At which strain along [010] under uniaxial stress does the transverse strain of Mo2Sn3S10 (C2/m) reach 1.0 %, within 0.1 %? Calculations with rev-vdW-DF2 in Quantum ESPRESSO answer this. Only the values -2.4, -1.2, +1.2 and +2.4 % can be sampled in the calculations.

The search begins at +1.2 %, which gives −0.5 %.

The value so far is too low. We know that a crystal that is stretched in one direction usually shrinks across it. The next run therefore used −2.4 %. It gave 1.0 %. This result lies close enough to the target of 1.0 %. The search stops after two runs.